### Searching films with (11-20) faces for a target density of states near the Fermi level

We want to find, among 13 films with (11-20) faces, one with a density of states near the Fermi level of 0.40 states/eV per atom, give or take 0.02 states/eV per atom. Candidates are calculated one after another with PBE in Quantum ESPRESSO.

Earlier calculations provide the mean nearest-neighbour distance for every candidate, shown here.

```
candidate,crystal structure,film,mean nearest-neighbour distance (Å)
Li2F(11-20),CdI2 type,5.8 Å,1.86
Sr2N(11-20),R-3m,9.6 Å,2.43
Zr4CN3(11-20),R-3m,8.2 Å,2.20
K2Ba3Sr3(11-20),R3m,10.6 Å,4.21
Ti2CN(11-20),R-3m,9.1 Å,2.06
W6Mo(11-20),R-3,11.9 Å,2.65
MnCoGe(11-20),P6_3/mmc,4.1 Å,2.48
VCoP2(11-20),P6_3/mmc,4.9 Å,2.23
WSiC2(11-20),R3m,9.3 Å,1.91
ZrTiCS(11-20),R3m,10.0 Å,2.24
Mo5Si2C3(11-20),–,"7 Å, Si at the surface",2.25
ZrHf3N4(11-20),R-3m,8.0 Å,2.17
FePd(11-20),R-3m,6.8 Å,2.58
```

The choice is guided by earlier results for films with (11-20) faces, in which candidates with a larger mean nearest-neighbour distance mostly have a higher density of states near the Fermi level. The search begins with W6Mo(11-20), giving 0.68 states/eV per atom. Too high, then, so we look for a smaller mean nearest-neighbour distance and pick ZrHf3N4(11-20) (2.17 Å). The result is 0.51 states/eV per atom. The linear estimate from the last two results is a mean nearest-neighbour distance of about 1.86 Å. The closest remaining candidate is Li2F(11-20), at 1.86 Å, which gives 0.16 states/eV per atom. The last two results, taken on a straight line, reach the target at a mean nearest-neighbour distance of approximately 2.07 Å. The candidate closest to this value is Ti2CN(11-20) (2.06 Å), for which the result is 0.47 states/eV per atom. From a straight line through the last two results, the mean nearest-neighbour distance we want is about 2.01 Å. The nearest remaining candidate is WSiC2(11-20) (1.91 Å), giving 0.40 states/eV per atom. This crystal is the one sought, which ends the search after five runs.